We look for the strain along [001] under uniaxial stress that gives SnPb6Se7 (I4/mmm) a volume per atom of 29.6 Å³, within 0.1 Å³. Each run is a MACE-MPA-0 calculation in MACE 0.3.16. Runs were possible at a fixed set of settings only. These were -2, -1, 0, +1 and +2 %.

A first calculation at +2 % gives 30.3 Å³. The search tries 0 % next and gets 29.9 Å³. The reason for this choice is simple. The value was too high, and stretching a crystal usually gives it more volume.

That step went the right way but not far enough. So we go on to -2 %. It gives 29.4 Å³. A straight line through the last two runs hits the target at about -1.2 %. The nearest available setting is -1 %. It gives 29.6 Å³. That is within the tolerance, and the search ends.